### Selecting one of the films that contain molybdenum by surface energy

I looked among 13 films that contain molybdenum for a surface energy of 2.35 J/m², within 0.07 J/m². The surface energy was calculated for one candidate after another, with PET-MAD-S 1.6 in UPET 0.3.1.

For each candidate, the mean nearest-neighbour distance is already known from earlier calculations. I collect these values in the following table.

```
candidate       crystal structure    film  mean nearest-neighbour distance (Å)
TiMoN(100)                  I-4m2   4.2 Å                                2.077
TaWMoSi6(100)                Fmm2   6.8 Å                                2.558
WMoSi2Ge2(010)               Amm2   4.6 Å                                2.520
NbMo5(010)                   Cmmm   8.9 Å                                2.652
VWMoSi6(100)                 Fmm2   4.5 Å                                2.490
HfMoO5(100)                Pmn2_1   7.7 Å                                1.853
WMoC(100)                   I-4m2   8.6 Å                                2.074
W5Mo(010)                    Cmmm   4.5 Å                                2.607
NbWMo2(010)                  Cmm2   9.1 Å                                2.677
MoN(10-10)              NiAs type  10.0 Å                                2.128
Ta2MoSi6(001)                C222   6.5 Å                                2.560
W2MoSi6(001)                 C222  13.1 Å                                2.507
W2Mo(010)                    Cmmm   9.5 Å                                2.641
```

I relied on a trend seen in earlier results for films that contain molybdenum: where the mean nearest-neighbour distance is larger, the surface energy is mostly higher as well. My first calculation was for W5Mo(010). The result is 3.36 J/m². Too high, so I looked for a smaller mean nearest-neighbour distance and took MoN(10-10) (2.128 Å). The result is 1.58 J/m². That is too low, so I turned next to a crystal with a larger mean nearest-neighbour distance: VWMoSi6(100), whose mean nearest-neighbour distance is 2.490 Å. It gives 2.24 J/m². A straight line through the last two results puts the target at a mean nearest-neighbour distance of about 2.550 Å. Of the remaining candidates, TaWMoSi6(100) comes nearest, at 2.558 Å. It gives 2.21 J/m². The rule of thumb failed for TaWMoSi6(100), whose result moved away from the target. The mean nearest-neighbour distance is not the only factor, so I went on with the search. Since the result is too low, the next candidate has a larger mean nearest-neighbour distance. I chose Ta2MoSi6(001) (2.560 Å), which gives 2.37 J/m². This crystal meets the target of 2.35 J/m², and I ended the search here.